Among 10 crystals that contain tin, one is sought with a band gap of 2.23 eV, within 0.06 eV. Since each band gap must be calculated with HSE06@PBE in GPAW, the candidates are taken one by one. The geometries entering these calculations come from an earlier relaxation with rVV10.

The table below lists the candidates together with their mean atomic mass, which is already known.

```
candidate      structure  mean atomic mass (u)
SnS                 Pnma                    75
Sn2SeS            Pmn2_1                    87
Sn2SeS              Amm2                    87
Pt3SnSe4S4          P2/m                    96
SnPbO2              P4mm                    89
Ge3Sn3Te3SeS2         Cm                    92
GeSnBr4           P4/nmm                    85
BaSnO2              P4mm                    72
NbSn2BiO6           Pmm2                    64
Pt2Sn2Se5S3           Pm                    93
```

Among crystals that contain tin, a higher mean atomic mass has mostly been found together with a smaller band gap in earlier results. The search makes use of this. Starting with Sn2SeS (Pmn2_1), the band gap is found to be 1.17 eV. This is too low, so a crystal with a lower mean atomic mass is chosen next: NbSn2BiO6, with a mean atomic mass of 64 u. It gives 2.64 eV. The last two results indicate, by a linear estimate, a mean atomic mass of roughly 70 u. Among those left, BaSnO2 with 72 u is nearest, and its result is 1.32 eV. After three runs, the search ends without a match. The results so far, together with the rule that guided the search, place the wanted crystal at a mean atomic mass between 64 u and 72 u, yet none of the remaining candidates falls within that interval. The closest result was obtained for NbSn2BiO6, at 2.64 eV.